## Share of In replaced by Al required for a target density of GaIn3As3P (Pm)

Calculations with PET-OMat-S in UPET determine the share of In replaced by Al at which the density of GaIn3As3P (Pm) comes to 4.523 g/cm³, within 0.070 g/cm³. The accessible settings are limited to 0, 33.3, 50, 83.3 and 100 %.

Starting at 83.3 % gives 3.973 g/cm³. This is too low, and one run does not show which way to go, so a second run follows at 50 %. It gives 4.476 g/cm³. This meets the target within the tolerance, and no further runs are needed.